Finding the biaxial strain in the (10-10) plane at which Ni6Si2B (P-62m) reaches a chosen density

Using VASP with PBE, several runs were made to find the biaxial strain in the (10-10) plane at which Ni6Si2B (P-62m) has a density of 7.367 g/cm³, allowing a difference of 0.008 g/cm³. It should be kept in mind that runs are possible only at -0.8, 0, +0.8 and +1.6 %.

Starting at 0 %, the calculated value is 7.480 g/cm³. At this stage the value is too high. Since stretching a crystal usually lowers its density, the search moved to +1.6 %, and the calculation there gave 7.368 g/cm³. The result is within the tolerance, so the search is complete after two runs.